**Target volume per atom for GaInO3 (R3c): search over strain along [11-20] under uniaxial stress**

We search for the strain along [11-20] under uniaxial stress that brings the volume per atom of GaInO3 (R3c) to 11.54 Å³, allowing 0.01 Å³, using SevenNet-l3i5 in SevenNet. Only the settings -0.8, 0, +0.8 and +1.6 % can be computed, and the search is restricted to them.

Starting from 0 %, the calculation returns 11.51 Å³.

Setting +0.8 % is tried next and gives 11.54 Å³. The choice follows from the last result being too low, since stretching a crystal usually gives it more volume.

That meets the target of 11.54 Å³ within the tolerance. The search ends after two runs.